This entry records the search for a crystal, among 16 crystals that contain nitrogen, with a band gap of 0.46 eV, within 0.09 eV. The band gap is calculated with PBE in CP2K 2026.2, one candidate at a time. The calculations start from structures that had already been relaxed at the PBEsol level.

The following table lists the candidates together with their mean atomic mass, which is already known.

\begin{tabular}{lr}
\hline
candidate & mean atomic mass (u) \\
\hline
V3Al2N (P4\_132) & 36.80 \\
Zr3CN2 (P-3m1) & 52.28 \\
Al2Ga3InN6 (P3m1) & 38.50 \\
Y2ScAlN4 (R-3m) & 38.22 \\
Y2ScGaN4 (R-3m) & 43.56 \\
ScAl3B2N6 (P1) & 19.30 \\
WMoN (I4\_1md) & 97.93 \\
KTiCuN2 (P-4m2) & 35.70 \\
Sc5GaN6 (P-6m2) & 31.55 \\
NbMo2CN2 (Pm) & 54.14 \\
ScAlGaInN4 (Imma) & 39.06 \\
WMoN (Imma) & 97.93 \\
Al2RuN3 (Pmmn) & 32.84 \\
YGaN2 (P-4m2) & 46.66 \\
LaBN2 (P-1) & 44.43 \\
Nb4VRuN6 (P3m1) & 50.64 \\
\hline
\end{tabular}

Earlier results for crystals that contain nitrogen show that those with a higher mean atomic mass mostly have a smaller band gap. This trend guides the choice of the next candidate.

Calculated first, ScAlGaInN4 gives a band gap of 1.95 eV. That is too high, so the next candidate has a higher mean atomic mass: NbMo2CN2, at 54.14 u. It gives 0.00 eV. Linear estimation from the two latest results points to a mean atomic mass near 50.58 u. The remaining candidate closest to this is Nb4VRuN6 (50.64 u), for which the result is 0.00 eV. With the value too low, Y2ScGaN4 is chosen next for its lower mean atomic mass of 43.56 u. The calculation returns 0.58 eV. From the last two results, a linear estimate suggests a mean atomic mass of about 45.02 u. The nearest candidate still available is LaBN2, with a mean atomic mass of 44.43 u. It returns 2.16 eV. The calculation for LaBN2 does not follow the rule of thumb, as the result moves away from the target. Other factors besides the mean atomic mass therefore play a part, and further candidates are examined. With the value too high, YGaN2 is chosen next for its higher mean atomic mass of 46.66 u. The calculation returns 0.45 eV. This crystal therefore meets the target of 0.46 eV within the tolerance and is the one sought.